Finding a crystal with a wanted minimum direct gap among crystals of two elements

Here we look for a crystal with a minimum direct gap of 3.0 eV, within 0.1 eV, among 9 crystals of two elements. One candidate at a time is calculated with MS2 using VASP. The structures used here were relaxed beforehand with a different method, PBE+D3(BJ). To guide the choice, the table below gives the known mean atomic mass for every candidate.

```
candidate  structure  mean atomic mass (u)
MoSe2       P6_3/mmc                    85
RuSe2           Pa-3                    86
GeF2            Pnma                    37
TiO2       CdI2 type                    27
ZrS2       CdI2 type                    52
ZrSe2      CdI2 type                    83
Sb2Te3          Pnma                   125
WS2         P6_3/mmc                    83
WS2              R3m                    83
```

Among crystals of two elements, those with a higher mean atomic mass have mostly shown a smaller minimum direct gap in earlier results. That rule guides the choice here. Starting with WS2 (R3m), the calculation yields 2.0 eV. That falls short, so the next candidate is ZrS2, with a lower mean atomic mass of 52 u. Its result is 1.7 eV. Contrary to expectation, ZrS2 moved the result away from the target. The mean atomic mass alone does not decide the outcome, and the search goes on. Because the result is too low, we choose TiO2, whose mean atomic mass of 27 u is lower. Its result is 3.0 eV. This is the crystal we were looking for, so the search is finished.